Suppose we want the volume per atom of CsBa2AsBr2 (P-6m2) to be 41.20 Å³, give or take 0.09 Å³. What biaxial strain in the (0001) plane is needed? Calculations with PBE, using the unnamed code, will tell us. Runs are possible at -1.5, -0.75, 0, +0.75 and +1.5 %, and at no other settings in between or beyond these.

Starting at +1.5 %, we obtain 43.09 Å³. At the moment the value is too high. It helps to recall that stretching a crystal usually gives it more volume. Following this, we choose +0.75 %, and the result is 42.62 Å³. The last two runs define a straight line, which crosses the target near -1.52 %. The closest setting on offer is -1.5 %. It gives 41.22 Å³. That is close enough to the target of 41.20 Å³, and we can stop.